The minimum direct gap of Sc2GaIn3N6 (Cm) is to be brought to 1.529 eV, within 0.010 eV, by adjusting the biaxial strain in the (001) plane. Each run is a PBEsol calculation in VASP 6.6.1. Calculations are available at the following settings only: -2.4, -1.2, 0, +1.2 and +2.4 %.

At 0 %, the starting point, the result is 1.380 eV. The value falls short of the target. As one run does not reveal the direction, -1.2 % is tried next, giving 1.498 eV. The last step went the right way but not far enough, so the next run is at -2.4 %, further on. It gives 1.533 eV. That result lies within the tolerance, and the search is complete. Interpolated between the calculated points, a value of exactly 1.529 eV lies at about -2.26 %.